The aim was to find which of 12 crystals that contain tin had a band gap of 1.879 eV, within 0.070 eV. The band gap was calculated for one candidate at a time with PW91 in VASP. Before these calculations, the structures were relaxed with PBE.

The mean atomic mass of each candidate was already known and is listed below.

```
candidate           mean atomic mass (u)
Nb3V3GeSn (Pmm2)                      78
WSn2 (P6_422)                        140
SnC (P6_3mc)                          65
Au3PtSn2Bi2 (P3m1)                   180
SnSiO4 (Cmmm)                         35
ScSnSe2I (I-4m2)                      90
CoNi3Au2Sn2 (Fmmm)                   108
SnS2 (Fd-3m)                          61
SnPb2SeS2 (P3m1)                     113
HfSn3S8 (R-3m)                        66
Zn2GeSnO6 (R3)                        42
Hf2SiSnO8 (P-1)                       53
```

Among crystals that contain tin, a higher mean atomic mass had mostly gone with a smaller band gap in earlier results. The search used this as a guide, within crystals that contain tin only.

1. The search began with SnPb2SeS2, which gave 0.184 eV.
2. The result lay below the target. The next candidate, SnSiO4, had a lower mean atomic mass (35 u) and gave 1.854 eV.

It matched 1.879 eV within the tolerance, which identified it as the crystal looked for. The search took two runs.